The question here is which biaxial strain in the (001) plane brings the mean nearest-neighbour distance of Ca2Ti2MnO8 (C2/m) to 1.9525 Å, within 0.0005 Å. We answer it with PBEsol calculations in VASP. Runs are possible at -1, 0, +1 and +2 %, and at no other settings.

At +1 %, the first calculation comes out at 1.9595 Å. The value so far is too high. Since stretching a crystal usually moves its atoms apart, the next setting to try is -1 %, which gives 1.9526 Å. This meets the target of 1.9525 Å within the tolerance, so no further runs are needed. In all, the search took two runs.